Tuning the ionisation energy of AlGa2As3 (Imm2) by thickness of a film with (100) faces

The aim is to find the thickness of a film with (100) faces at which AlGa2As3 (Imm2) has an ionisation energy of 5.05 eV to within 0.01 eV. Each run is a PBEsol+D3(BJ) calculation in GPAW. All structures were taken from an earlier relaxation with PBE. No settings other than 4.1, 6.1, 8.1 and 10.2 Å can be run.

At 4.1 Å, the first calculation yields 5.31 eV.

Too high a value from the first run, made at the outermost setting, leaves one side to search. Running 6.1 Å next yields 5.10 eV.

The change was in the right direction but too small, so the next run is at 8.1 Å. It gives 5.05 eV.

That matches the target of 5.05 eV within the tolerance, and the search stops here.